## Selection of sheets that contain tellurium by electron affinity

To find which of 15 sheets that contain tellurium came to an electron affinity of 4.29 eV, within 0.05 eV, candidates were calculated singly in VASP 6.6.1 with HSE06. Before these calculations, all structures had been relaxed with PBE. The band gap of each candidate, known from earlier calculations, was as follows.

```
candidate      band gap (eV)
PbBi2Te4                1.44
FePTe3                  1.15
Cu2Te4BrCl              1.81
MnSb2Te2Se2             1.05
CrSiTeS2                1.68
Zr2TeSe3                0.88
La2MnTe2Se2             2.23
Zr3HfTe4Se4             0.22
Zr2Hf2TeSe3S4           1.00
Bi4TeS5                 1.60
PtTe2                   1.14
PtSnTe4                 0.40
Sc2GeTe4                1.53
BiSb3Te6                1.07
MnBi2Te4                1.47
```

For sheets that contain tellurium, earlier results indicated that the electron affinity was mostly smaller where the band gap was larger. This rule guided the search.

1. For the first candidate, Cu2Te4BrCl, the result was 4.17 eV.
2. The value lay below the target, so Bi4TeS5, with a smaller band gap (1.60 eV), followed. It gave 5.14 eV.
3. From the last two results, a straight line gave a band gap of about 1.78 eV for the target. CrSiTeS2, at 1.68 eV, was the nearest remaining crystal and gave 4.26 eV.

The search ended here, since this was the crystal that had been sought.